We looked for the pressure at which GaCuSeS (Cc) has a volume per atom of 19.689 Å³, to within 0.100 Å³, using PET-OMat-S+D3(BJ) in UPET. The possible settings were 0, 2, 4 and 8 GPa, and runs were restricted to these.

We started at 4 GPa, which gave 19.046 Å³. Because pressure lowers the volume per atom and the last result was too low, the next setting followed directly: 2 GPa. Its run gave 19.475 Å³. The change was in the right direction and not large enough, so the next run went further, to 0 GPa, giving 19.962 Å³. We found no setting that hit 19.689 Å³ within the tolerance. The neighbouring settings 0 GPa and 2 GPa fell on either side of it, and the closer result came from 2 GPa, at 19.475 Å³. A straight line through both results crossed the target near 1.1 GPa.